Crystals that contain indium with a prescribed volume per atom

Which of 10 crystals that contain indium has a volume per atom of 23.30 Å³, within 0.50 Å³? Candidates are calculated one after another with AM05 in SIESTA.

The table lists the candidates with their known mean atomic masses.

| candidate | structure | mean atomic mass (u) |
|---|---|---|
| In3Sb2As | I-4m2 | 110.48 |
| InAgO2 | R-3m | 63.67 |
| Ga6In2SbAsP6 | Cm | 64.41 |
| In2CuAgSe4 | I-4 | 89.62 |
| InCuSeS | I2_12_12_1 | 72.35 |
| Al2In6SbAs7 | Amm2 | 86.82 |
| TiInCN | P4/mmm | 47.18 |
| TaInSeS | Pmc2_1 | 101.70 |
| In4Ni3Ag | P4/mmm | 92.90 |
| GaIn3AsP3 | Pmm2 | 72.75 |

In earlier results for crystals that contain indium, crystals whose mean atomic mass is higher mostly had a larger volume per atom. The search follows this rule within the family.

The search opens with GaIn3AsP3, whose volume per atom comes out as 25.23 Å³. With the result too high, Ga6In2SbAsP6 is chosen for its lower mean atomic mass of 64.41 u. It returns 23.22 Å³. Here the crystal that was looked for is found, and no further candidates are needed.